At which biaxial strain in the (001) plane does the density of CsPbF3 (cubic perovskite) reach 5.81 g/cm³, within 0.01 g/cm³? We answer this with PBE+D3 calculations in CP2K. The available settings are -1.5, -0.75, 0, +0.75 and +1.5 %. No other settings can be run.

At 0 %, the first run gives 5.68 g/cm³. So far the result is too low. We know that stretching a crystal usually lowers its density. This points to -1.5 %, which gives 5.81 g/cm³. That matches 5.81 g/cm³ within the tolerance, and the search is done.